Matching a target band gap within a set of crystals that contain germanium

Which of 13 crystals that contain germanium has a band gap of 3.457 eV, within 0.100 eV? We calculate the band gap one candidate at a time with MS2 in VASP.

Here is the volume per atom of each candidate, as found in earlier calculations.

| candidate | structure | volume per atom (Å³) |
|---|---|---|
| SiGe | P3m1 | 21.392 |
| SiGeO4 | Cmmm | 8.645 |
| GeSn2Pb3 | Imm2 | 35.628 |
| GeSn2Te3 | P-3m1 | 29.068 |
| MgGeN2 | P3m1 | 12.049 |
| HfSi2GeO8 | I-4m2 | 10.058 |
| Ge3N4 | P6_3/m | 12.686 |
| Si3Ge5Sn2 | I-4m2 | 24.029 |
| SiGe7 | Cmm2 | 22.550 |
| ZrSi2GeO8 | C2/m | 9.431 |
| CdGeSe2 | P4/mmm | 22.142 |
| Ba2HfGeO6 | P4/mmm | 13.263 |
| Ge5Sn2Pb | P3m1 | 27.662 |

Earlier results for crystals that contain germanium show that those with a larger volume per atom mostly have a smaller band gap. We use this to guide the choice.

1. First up is CdGeSe2. Its band gap is 0.000 eV.
2. Since the result is below the target, we pick a crystal with a smaller volume per atom, namely SiGeO4 (8.645 Å³). It gives 3.389 eV.

That matches the target of 3.457 eV, so this is the crystal we were looking for, found after two runs.